**Going through crystals of four elements to match an effective electron mass**

The goal is to find, among 14 crystals of four elements, one with an effective electron mass of 0.32 mₑ to within 0.02 mₑ. We compute the effective electron mass candidate by candidate, using PBE in VASP 6.6.1. Here is the band gap for every candidate, taken from earlier calculations:

```
candidate,structure,band gap (eV)
Sr2TiSnO6,Amm2,2.4
Zr3Sn2Pb5O15,R3m,2.6
Ba2CaHf3O9,P4/mmm,3.6
MgPb4Te2Se3,R3m,0.5
Na2CuBr2Cl,P3m1,1.4
YTlSeO,Pmm2,0.5
AlCuC2O6,R-3,1.5
Y3Al3In2N8,Pm,0.9
ZnTl2I3Cl,P2_1,3.1
LaMgScO4,I4mm,2.8
YSc2InN4,I-4m2,0.8
KLi2AgF4,I-4,2.6
BaSr2AsP,P4mm,1.2
Ba2SrSn3O9,P-3m1,0.5
```

We can lean on earlier results here. For crystals of four elements, a larger band gap mostly comes with a larger effective electron mass. The search opens with KLi2AgF4, with an effective electron mass of 0.67 mₑ. That is too high, so a crystal with a smaller band gap comes next: Na2CuBr2Cl, with a band gap of 1.4 eV. It gives 0.31 mₑ. This is the crystal that meets 0.32 mₑ, and we stop.